The task is to find the isotropic strain at which the shortest interatomic distance of HgTe (zinc blende) reaches 2.815 Å, within 0.004 Å. r2SCAN calculations in the unnamed plane-wave code provide the answer. The available runs cover -3, -2.5, -2, -1.5, -1, -0.5 and 0 % and no settings in between.

Starting at -0.5 %, the result is 2.832 Å.

The current result is too high, and stretching the lattice lengthens the bonds. The search therefore tries -2 % next and obtains 2.789 Å.

A linear estimate from the last two results points to roughly -1.09 %, so the next run goes to -1 %, the closest available setting, and returns 2.818 Å.

That result meets the tolerance, and the search ends after three runs.